Tuning the change in volume per atom of SrO (rock salt) by pressure

Question: at which pressure does the change in volume per atom of SrO (rock salt) come to -5.41 %, within 0.20 %? I answer it with r2SCAN calculations in VASP 6.6.1. The available settings are 2, 4, 6 and 8 GPa, and nothing in between.

First run, at 2 GPa: -2.02 %. I started at one end of the available settings and the value was too high. Every remaining setting lies on one side. With 4 GPa the value is -3.83 %.

From a straight line through the last two runs: about 5.7 GPa. Next run at 6 GPa, the closest I can use. Result: -5.48 %. That meets the target of -5.41 %, and I end the search.